We want a crystal among 12 crystals of 5 elements whose effective electron mass is 0.34 mₑ to within 0.01 mₑ. Each candidate is calculated separately with PBEsol in the unnamed plane-wave code.

The table lists the band gap of each candidate, taken from earlier calculations.

```
candidate      structure  band gap (eV)
MgZnCd2Te2Se2         P1           1.04
BiSbAsPO8             Pm           3.29
BaSrZrPbO6          Pmmm           1.72
Mg2ZnHgTeS3           Cm           1.29
Al2GaInSbAs3          P1           0.35
Ac4AsPH4Br2         C2/m           1.26
La2HSeSF           P-6m2           1.70
Y3ScGa4In4N12       P3m1           1.24
MgZnCd2Te3Se          P1           1.05
AlGa4SbAs3P           Cm           0.48
Sr2CaGa3Ge3H3         R3           0.37
Cs2Ag2SiGeO6          C2           1.54
```

The choice follows a trend from earlier results for crystals of 5 elements: where the band gap is larger, the effective electron mass is mostly larger as well. We begin with MgZnCd2Te2Se2. Its effective electron mass comes out as 0.10 mₑ. The value is too low. Moving to a larger band gap, we take La2HSeSF, whose band gap is 1.70 eV, and obtain 0.40 mₑ. A linear estimate from the last two results places the target near a band gap of 1.57 eV. The closest candidate left is Cs2Ag2SiGeO6, at 1.54 eV, which yields 0.42 mₑ. Cs2Ag2SiGeO6 goes against the rule of thumb, since its result lies further from the target. The band gap alone does not decide the outcome. Since the value exceeds the target, we pick Ac4AsPH4Br2, with a smaller band gap of 1.26 eV. Its result is 0.34 mₑ. This crystal is the match, and the search concludes.